Finding the biaxial strain in its plane that gives Zr2TaNbSe4S4 (single layer) a chosen mean nearest-neighbour distance

The biaxial strain in its plane is varied until the mean nearest-neighbour distance of Zr2TaNbSe4S4 (single layer), calculated with r2SCAN in GPAW 26.7.0, lies within 0.001 Å of 2.541 Å. Calculations are available only at -0.75, 0, +0.75 and +1.5 %.

The first run, at +1.5 %, gives 2.544 Å. 0 % comes next and gives 2.534 Å. It was chosen because the value so far is too high and stretching a crystal usually moves its atoms apart. A linear estimate from the last two runs puts the target near +1.05 %. The closest available setting is +0.75 %, which gives 2.539 Å. The target of 2.541 Å falls between the results for the adjacent settings +0.75 % and +1.5 %, and neither is within the tolerance. Interpolation gives about +1.05 %. Of the settings available, +0.75 % is closest, with 2.539 Å.